## The pressure at which SrF2 (fluorite) reaches a target heat capacity at 300 K

Runs with PET-OMAD-S in UPET 0.3.1 are used to find the pressure at which SrF2 (fluorite) has a heat capacity at 300 K of 22.5 J/(K·mol of atoms), to within 0.1 J/(K·mol of atoms). Calculations are available only at the following settings: 0, 3, 6 and 12 GPa.

At 0 GPa, the first run yields 23.4 J/(K·mol of atoms).

The search proceeds to 3 GPa and obtains 22.9 J/(K·mol of atoms). This follows from the first run, made at the edge of the range, having returned too high a value, which left only one side to explore.

The last two runs, joined by a straight line, point to about 5.4 GPa. The nearest setting that can be used is 6 GPa, giving 22.6 J/(K·mol of atoms).

As this falls within the tolerance, the search is complete.